# Exercise: the pressure that gives NbAl2 (I4/mmm) a chosen lattice parameter a

Exercise: at which pressure does the lattice parameter a of NbAl2 (I4/mmm) reach 3.0352 Å, within 0.0040 Å? Calculations with PBEsol in VASP answer this. We may compute the crystal at 0, 3, 6 and 9 GPa and at no other setting.

At 3 GPa, the first run gives 3.0688 Å. Because pressure usually shortens the lattice parameters, a result that is too high calls for 9 GPa next. It gives 3.0284 Å. Between 3 GPa and 9 GPa the result crosses the target, so the next setting is 6 GPa. It gives 3.0479 Å. Result: no setting found. The neighbours 6 GPa and 9 GPa bracket 3.0352 Å, both outside the tolerance, and 9 GPa comes closer, at 3.0284 Å. Interpolating linearly, 3.0352 Å would be reached at about 8.0 GPa.